# Finding the right biaxial strain in the (0001) plane for a target volume per atom of Ga3InTeSe3 (P3m1)

At what biaxial strain in the (0001) plane is the volume per atom of Ga3InTeSe3 (P3m1) equal to 27.135 Å³, within 0.070 Å³? We settle this with PBE+D3(BJ) calculations in GPAW. Calculations can be done at 0, +1, +2 and +3 % and at no other settings.

A first run at 0 % comes out at 26.942 Å³. The current value is too low. From physics, stretching a crystal usually gives it more volume, so the search moves on to +1 %. The result is 27.290 Å³. So the search ends without a match. Between 0 % and +1 % the result crosses 27.135 Å³, yet both results miss the tolerance. We report +1 %, which gives 27.290 Å³, as the closest. A linear estimate puts the target at about +0.6 %.